**Formation energy as a selection criterion for crystals of three elements**

Among 13 crystals of three elements we look for a crystal whose formation energy is −2.2464 eV/atom to within 0.0900 eV/atom. Each candidate is calculated separately with LDA, using Quantum ESPRESSO 7.5. Values of volume per atom, known from earlier calculations, are as follows for each candidate.

```
candidate,structure,volume per atom (Å³)
CoSiGe,half-Heusler,13.12
YInAu4,F-43m,19.13
Mn2P2O7,C2/m,10.97
MgZnO2,P3m1,11.41
PdPtSi2,Pmn2_1,14.44
LaPtSb,half-Heusler,25.23
NiPtSi,half-Heusler,13.88
Mg4CdO5,Immm,9.86
InAuO,P4/mmm,16.52
YPt3B,R-3m,15.41
AgSbTe2,R-3m,26.26
MgAuSb,half-Heusler,21.78
ZnSnSe2,I4/mcm,20.57
```

Among crystals of three elements, earlier results show a common trend: the larger the volume per atom, the higher the formation energy, in most cases. This trend directs the search.

The first candidate is LaPtSb. Its formation energy comes out as −1.1436 eV/atom. The last value is too high. Choosing a smaller volume per atom leads to ZnSnSe2, with a volume per atom of 20.57 Å³, which gives −0.0183 eV/atom. The rule of thumb fails for ZnSnSe2, whose result moved away from the target. The volume per atom is a guide, not a complete description, and further candidates are needed. Since the value exceeds the target, we turn to a crystal with a smaller volume per atom, Mg4CdO5 (9.86 Å³). Its result is −2.6502 eV/atom. A straight line through the last two results puts the target at a volume per atom of about 11.50 Å³. Of the remaining candidates, MgZnO2 comes nearest (11.41 Å³) and gives −2.3128 eV/atom. This crystal is the one sought, and the search ends.